For MnO2 (P4_2nm), the question is which biaxial strain in the (001) plane gives a strain normal to the plane of 1.497 % within 0.200 %. Each run is a PBE calculation in VASP 6.6.1. The entries for this crystal cover -2, -1, +1 and +2 % and no other settings.

Starting at +1 %, the run gives -0.733 %.

So far the value is too low. It is known that a crystal that is stretched in a plane usually gets thinner across it. Accordingly -2 % is tried next and yields 1.586 %.

With this run the target of 1.497 % is reached within the tolerance, after two runs in all.

By interpolation between runs, 1.497 % corresponds to roughly -1.88 %.